### Tuning the mean nearest-neighbour distance of Zn4Hg4SeS7 (P3m1) through the strain along [0001] under uniaxial stress

The question here is at which strain along [0001] under uniaxial stress the mean nearest-neighbour distance of Zn4Hg4SeS7 (P3m1) reaches 2.4144 Å, within 0.0006 Å, and we answer it with Stillinger-Weber calculations in LAMMPS. What we have to work with is a fixed set of settings, namely -4.5, -3, -1.5 and 0 %.

Beginning at 0 %, the result is 2.4212 Å. What we have so far is too high. Physics helps here: stretching a crystal usually moves its atoms apart. Following that, the next setting is −1.5 %, and it gives 2.4162 Å. Right direction, not enough distance, so we push on to −3 %, which gives 2.4131 Å. Here the search ends without a setting that works. The target of 2.4144 Å lies between the results for −3 % and −1.5 %, which are neighbours among the available settings, but neither result is within the tolerance. The closer of the two is −3 %, with 2.4131 Å, and a straight line between the two results would reach the target at about −2.4 %.